Find one of 10 crystals that contain aluminium whose effective electron mass is 0.293 mₑ, within 0.010 mₑ. You compute the candidates one after another using PBE in the unnamed plane-wave code. We start from known values. The next table gives the band gap of each candidate from earlier work.

```
candidate      structure  band gap (eV)
AlInO3              C2/m           2.34
Al2Ga2SbAs2P          P2           0.43
AlAgO2              R-3m           0.79
Sc3AlGa2N6            Cm           2.43
AlGa3O6               R3           3.04
Sc2Al2GaInN6          Cm           2.31
LaScAlBiO6            R3           2.72
MgZnAl3InO8           Cm           2.59
Al2Ga2InAs2P3         Cm           1.09
CaAlGa3O7             P1           2.84
```

Earlier results for crystals that contain aluminium show that a larger band gap mostly goes with a larger effective electron mass. We use this to choose the next candidate.

The search begins with Al2Ga2SbAs2P. The calculation yields an effective electron mass of 0.068 mₑ. Since the value falls short of the target, AlAgO2 comes next, with a larger band gap of 0.79 eV. It gives 0.271 mₑ. A straight line through the two latest results reaches the target at a band gap of about 0.83 eV. The best match left is Al2Ga2InAs2P3 (1.09 eV), and it yields 0.094 mₑ. With Al2Ga2InAs2P3, the value moves the wrong way. The band gap does not tell the whole story, so you keep searching. To raise the value, you take AlInO3, with a larger band gap (2.34 eV), and obtain 0.287 mₑ. That matches the target of 0.293 mₑ, and the search ends after four runs.